A target band gap among crystals of space group C2/m

Question: which of 10 crystals of space group C2/m has a band gap of 1.0 eV, within 0.2 eV? We calculate the band gap with PBE in GPAW 26.7.0, one candidate at a time. Structure relaxation was done separately, with PBEsol.

Known beforehand, the mean atomic mass of the candidates:

| candidate | mean atomic mass (u) |
|---|---|
| Y2Si2O7 | 31 |
| GaInSbAs | 95 |
| Si3GeO8 | 24 |
| Zn5Ni4Pt | 76 |
| Nb3WO8 | 49 |
| LaSc4InN6 | 43 |
| Y2O3 | 45 |
| HfSi3O8 | 33 |
| Li3Al2Bi2 | 70 |
| ZrNbCo4Si4 | 53 |

Earlier results on crystals of space group C2/m link the two properties. Where the mean atomic mass is higher, the band gap is mostly smaller, and this guides which candidate to try. Starting with Nb3WO8, we get a band gap of 0.0 eV. Since that is too low, we pick a crystal with a lower mean atomic mass, namely LaSc4InN6 at 43 u. It gives 0.9 eV. This crystal meets the condition, and the search ends here.